Search among crystals of space group Pmn2_1 for a given minimum direct gap

Which of 10 crystals of space group Pmn2_1 has a minimum direct gap within 0.050 eV of 0.568 eV? Candidates are calculated one by one with PBE+D3(BJ) in Quantum ESPRESSO. The crystal structures were relaxed with PBEsol before these calculations. The candidates and their known mean atomic mass are as follows.

```
candidate  mean atomic mass (u)
InBAsP                    57.88
BaSrO4                    48.16
GaInP2                    61.62
GaInAsP                   72.61
MgZnO2                    30.42
AlInAsP                   61.92
RbNaLi2O2                 25.72
Al2AsP                    39.96
In2SbCl                   96.71
CdPbSe2                  119.39
```

The candidates are crystals of space group Pmn2_1. For such crystals of space group Pmn2_1, earlier results link a higher mean atomic mass with a smaller minimum direct gap in most cases. The choice relies on this link.

1. For the first candidate, MgZnO2, the minimum direct gap comes out as 1.906 eV.
2. Since the value is above the target, a crystal with a higher mean atomic mass is chosen next. This is GaInAsP (72.61 u), which gives 0.537 eV.

After two runs, GaInAsP gives 0.537 eV and meets the target.